We sought the number of layers at which the electron affinity of ZrSnS4 (P2/m) reached 5.87 eV to within 0.01 eV, using B3LYP calculations in the unnamed plane-wave code. Structural relaxation had been done separately, with r2SCAN+rVV10. Runs were possible only at 1, 2, 3 and 5 layers.

We started at 3 layers, which gave 6.00 eV. As the value was too high and the direction unclear, we made a second run at 2 layers. The result was 5.96 eV. The previous step fell short, so 1 layer, further along, came next. It gave 5.88 eV. The value was within the tolerance, which ended the search.